### TaNbCo6 (P4/mmm): finding the strain along [001] under uniaxial stress that gives the wanted mean nearest-neighbour distance

Using PBEsol in VASP, I searched for the strain along [001] under uniaxial stress at which TaNbCo6 (P4/mmm) has a mean nearest-neighbour distance of 2.5130 Å, to within 0.0020 Å. The available runs cover 0, +1.5, +3 and +4.5 % and nothing in between.

The first run, at 0 %, gives 2.5338 Å.

My first run used a setting at one end of the available range, and the value came out too high. That left only the settings on one side. I ran +3 % next, and it gave 2.5122 Å.

That is within the tolerance, so I ended the search here after two runs.